## Biaxial strain in the (0001) plane required for a given density of Zn3HgS4 (P3m1)

Calculations with PET-OMat-S in UPET are used to find the biaxial strain in the (0001) plane that brings the density of Zn3HgS4 (P3m1) to 5.11 g/cm³ within 0.01 g/cm³. Calculations are available only at the following settings: -1.5, -0.75, 0, +0.75 and +1.5 %.

The search begins at 0 %, which gives 5.01 g/cm³. At this stage the result is too low. It is known that stretching a crystal usually lowers its density. The search therefore moves to -0.75 %, where the value is 5.06 g/cm³. Using a linear estimate from the last two runs, the target lies at about -1.50 %. The nearest available setting, -1.5 %, gives 5.11 g/cm³. This is within the tolerance of the target, and the search ends.